Matching a required volume per atom of Al2AsP (P3m1) through the biaxial strain in the (0001) plane

The aim of this part was to find the biaxial strain in the (0001) plane at which the volume per atom of Al2AsP (P3m1) reached 21.464 Å³, within 0.040 Å³. To answer this, calculations were run with r2SCAN in the unnamed code. Calculations could be done only for the settings -0.75, 0, +0.75 and +1.5 %, and no values between or beyond these were available.

I started at 0 %, which gave 21.686 Å³.

At this point the value was too high. From physics, stretching a crystal usually gives it more volume. Following this, −0.75 % was run next and gave 21.442 Å³. The result was within the tolerance, and the search ended here after two runs.